Determination of the share of Si replaced by Al that yields a target lattice parameter b in TiSi2 (Cmcm)

We determine the share of Si replaced by Al at which the lattice parameter b of TiSi2 (Cmcm) reaches 3.709 Å to within 0.010 Å, using PBEsol calculations performed with the unnamed plane-wave code. In the present work, only the settings 0, 37.5, 50, 75 and 100 % were accessible to calculation.

An initial calculation at 50 % yields 3.681 Å. The value lies below the target. To establish the direction of change, a second run at 37.5 % is made, giving 3.667 Å.

A linear estimate from the last two runs gives about 75 %. The nearest setting that can be used is 75 %, yielding 3.708 Å. This falls within the tolerance, and the search is accordingly concluded.